We want to find the biaxial strain in the (001) plane at which the minimum direct gap of HfSi2SnO8 (I-4m2) reaches 3.02 eV, within 0.01 eV. To answer this, we run PBEsol calculations in GPAW 26.7.0. We are restricted here to a fixed set of settings, namely -1.5, -1, -0.5 and 0 %.

A first run at 0 % gives a value of 2.89 eV. Since the first run sat at an extreme setting and gave too low a value, only one direction is left to search. The next run used -1 %. It gave 3.02 eV. That lies close enough to the target of 3.02 eV, and the search is complete after two runs.